Here, 9 crystals of space group C2/m are candidates, and the task is to find one whose volume per atom is 14.96 Å³, within 0.90 Å³. Volume per atom is calculated for each in turn with PET-MAD-S 1.6 in UPET.

The mean atomic mass of each candidate is already known and is listed below.

<table>
<tr><th>candidate</th><th>mean atomic mass (u)</th></tr>
<tr><td>Na4AuBiS4</td><td>62.6</td></tr>
<tr><td>Cs2SiS4</td><td>60.3</td></tr>
<tr><td>YSc4N5</td><td>33.9</td></tr>
<tr><td>Zn3Sb2S2Cl8</td><td>52.5</td></tr>
<tr><td>Na6LiAgS4</td><td>31.7</td></tr>
<tr><td>Al2Ga2GeO8</td><td>30.3</td></tr>
<tr><td>HfTiMo2C4</td><td>58.3</td></tr>
<tr><td>TiMo2SnS8</td><td>51.2</td></tr>
<tr><td>Pb8Te7Se</td><td>164.4</td></tr>
</table>

For crystals of space group C2/m, earlier results indicate that the volume per atom is mostly larger where the mean atomic mass is higher, which informs the choice of candidate.

1. The first candidate is Cs2SiS4, with a volume per atom of 32.16 Å³.
2. Since the result is too high, Al2Ga2GeO8 is chosen for its lower mean atomic mass (30.3 u). It gives 10.27 Å³.
3. From a linear estimate through the last two results, the target lies near a mean atomic mass of 36.7 u. The closest remaining candidate is YSc4N5, at 33.9 u, giving 11.97 Å³.
4. Since the result is too low, TiMo2SnS8 is chosen for its higher mean atomic mass (51.2 u). It gives 20.44 Å³.

Across four runs, the search did not find the wanted crystal. Going by the results and the guiding rule, its mean atomic mass ought to be between 33.9 u and 51.2 u. None of the untried candidates is in that range. The closest result came from YSc4N5, at 11.97 Å³.